## HfCd2Cu4SnS8 (Amm2): finding the strain along [100] under uniaxial stress that gives a chosen transverse strain

This section determines the strain along [100] under uniaxial stress at which HfCd2Cu4SnS8 (Amm2) attains a transverse strain of -0.530 %, with a tolerance of 0.060 %. All runs use HSE06 in VASP. Runs are possible at -1.6, -0.8, +0.8 and +1.6 % and at no other setting.

At -0.8 %, the calculation yields 0.279 %.

The value so far is too high. It is known that a crystal that is stretched in one direction usually shrinks across it. The next setting is therefore +0.8 %, on the side this points to. It gives -0.278 %.

By a linear estimate, the target lies at about +1.52 %. The closest setting we can use is +1.6 %, which gives -0.553 %.

The result of -0.553 % at +1.6 % meets the target. In total, three runs were needed.

All of these runs are collected in the following table. They appear in the order in which they were carried out.

```
strain (%)  transverse strain (%)
-0.8                        0.279
0.8                        -0.278
1.6                        -0.553
```